The task: find the thickness of a film with (001) faces at which MgO (rock salt) has a minimum direct gap of 4.94 eV, to within 0.01 eV. We compute with HSE06 in VASP. Before these calculations, PBE relaxes the crystal structures. The set of possible settings consists of 4.3, 6.4, 8.5 and 10.6 Å and nothing in between.

At 6.4 Å, the first calculation yields 4.80 eV. The value is too low. A single run cannot show the direction, so a second run at 10.6 Å follows and gives 4.94 eV. The result meets the target 4.94 eV within the tolerance, and we stop here after two runs.